### Searching crystals of three elements for a set formation energy

Which of 8 crystals of three elements had a formation energy of -2.818 eV/atom, within 0.100 eV/atom? We calculated one candidate after another with MACE-MPA-0 in MACE 0.3.16.

The mean nearest-neighbour distance of each candidate was known from earlier calculations:

```
candidate	mean nearest-neighbour distance (Å)
Na2MgSn (P6_3/mmc)	3.10
MgBe3O4 (I-42m)	1.71
FeRuP (Amm2)	2.25
AlGa4As5 (Imm2)	2.48
YTaO4 (Cmmm)	2.04
AgPd2Sn (F-43m)	2.83
Hf3TiS8 (P-4m2)	2.50
Pt2WMo (Pmm2)	2.73
```

Among crystals of three elements, earlier results had shown that the formation energy was mostly higher where the mean nearest-neighbour distance was larger. We used this to pick candidates.

1. We started with Na2MgSn, which gave -0.204 eV/atom.
2. Too high: the next choice was FeRuP, whose mean nearest-neighbour distance was smaller at 2.25 Å. The result was -0.417 eV/atom.
3. To bring the value down, we picked MgBe3O4, with a smaller mean nearest-neighbour distance of 1.71 Å, and obtained -2.763 eV/atom.

This was the crystal being looked for, and the search ended there.